Finding a crystal with a given formation energy among crystals that contain scandium

Target formation energy −1.592 eV/atom, tolerance 0.200 eV/atom, among 14 crystals that contain scandium. Calculations one candidate at a time, LDA in GPAW. Volume per atom of each candidate, from earlier calculations:

```
candidate               volume per atom (Å³)
LuMgScO4 (I4mm)                         10.7
ScSb (rock salt)                        23.6
Sc3Al4Ni (Im-3m)                        16.7
Sc2Si2O7 (C2/m)                         11.2
Sc2InN3 (P-3m1)                         11.3
ScPt3 (Cu3Au type)                      15.1
ScZnGaC2 (P-4m2)                        13.2
Sc2Si2O7 (Fd-3m)                         8.9
Ba4Sc2TaNbO12 (I4/mmm)                  13.4
ScInN2 (P4/mmm)                         11.5
ScNi2 (cubic Laves)                     12.7
Sc2SeO2 (I-4m2)                         15.4
MgScAg2 (Heusler)                       17.7
ScGaCdC2 (P-4m2)                        14.9
```

Among crystals that contain scandium, those with a larger volume per atom have mostly had a higher formation energy in earlier results. The choice follows this trend.

1. For ScInN2, calculated first, the result is −1.087 eV/atom.
2. A smaller volume per atom should lower the result. Candidate LuMgScO4 (10.7 Å³) gives −3.272 eV/atom.
3. A larger volume per atom should raise the result. Candidate Sc2InN3 (11.3 Å³) gives −1.516 eV/atom.

The target was −1.592 eV/atom, and this crystal meets it. Search stopped after three runs.